Using AM05 in Elk, I went through 10 crystals of three elements one at a time to find one with a band gap of 1.3 eV, allowing 0.1 eV. I used structures that had been relaxed beforehand with PBEsol. For every candidate the mean atomic mass was already available, as listed below.

| candidate | structure | mean atomic mass (u) |
|---|---|---|
| LiTaO3 | cubic perovskite | 47 |
| GaAlP2 | P-4m2 | 40 |
| SiSnSe | P4/nmm | 75 |
| Cd2PbSe3 | I-4m2 | 111 |
| ZrTaC2 | P4/mmm | 74 |
| AlCuRu | half-Heusler | 64 |
| LiZnP | half-Heusler | 34 |
| NaNbO3 | cubic perovskite | 33 |
| TiPtSn | half-Heusler | 121 |
| Al2GaAs3 | I-4m2 | 58 |

For crystals of three elements, a higher mean atomic mass had mostly gone with a smaller band gap in earlier results. I chose candidates with that in mind.

First I calculated AlCuRu. Its band gap was 0.0 eV.

Since the value was too low, I went for NaNbO3, with a lower mean atomic mass of 33 u. It came out at 1.6 eV.

From a linear estimate based on the last two results, the target corresponded to a mean atomic mass of roughly 39 u. The closest remaining candidate was GaAlP2, at 40 u, which gave 1.5 eV.

The last two points, on a straight line, pointed to a mean atomic mass of about 54 u. Among the remaining crystals, Al2GaAs3 with 58 u was closest. It gave 1.2 eV.

That matched the target of 1.3 eV within the tolerance, which made this crystal the answer.